### Search among crystals that contain selenium for a given shear modulus

Among 10 crystals that contain selenium, one with a shear modulus of 6.05 GPa, within 0.40 GPa, was sought by calculating candidates in sequence with SevenNet 0.13.0 and SevenNet-0.

I list below the formation energy of the candidates, as known from earlier calculations.

```json
[
  {"candidate": "ZnSnTeSe (R3m)", "formation energy (eV/atom)": -0.453},
  {"candidate": "Zn3Te2Se (P3m1)", "formation energy (eV/atom)": -0.550},
  {"candidate": "Cd4TeSeS2 (P1)", "formation energy (eV/atom)": -0.580},
  {"candidate": "Sn4Te2SeS (C2/m)", "formation energy (eV/atom)": -0.369},
  {"candidate": "ZnCuSe2 (R3m)", "formation energy (eV/atom)": -0.395},
  {"candidate": "Mg4Zn4Se3S5 (R3m)", "formation energy (eV/atom)": -1.037},
  {"candidate": "Hg6Te3SeS2 (P31m)", "formation energy (eV/atom)": -0.151},
  {"candidate": "SnPb4Se3S2 (R-3m)", "formation energy (eV/atom)": -0.534},
  {"candidate": "TiPbSeO2 (P4/mmm)", "formation energy (eV/atom)": -1.596},
  {"candidate": "Zn3Hg2Se5 (Imm2)", "formation energy (eV/atom)": -0.503}
]
```

Among crystals that contain selenium, a higher formation energy has mostly gone with a lower shear modulus in earlier results. This guided the choice of candidates.

I began with Cd4TeSeS2, which gave 11.66 GPa. To bring the value down, I chose ZnCuSe2, whose formation energy is higher at −0.395 eV/atom. Its result was 12.49 GPa. With ZnCuSe2, the value moved away from the target instead of toward it, so the formation energy cannot be the only factor. As the result was above the target, the next candidate needed a higher formation energy. Hg6Te3SeS2, with −0.151 eV/atom, gave 5.96 GPa. With this result inside the tolerance, this crystal is the one sought, found after three runs.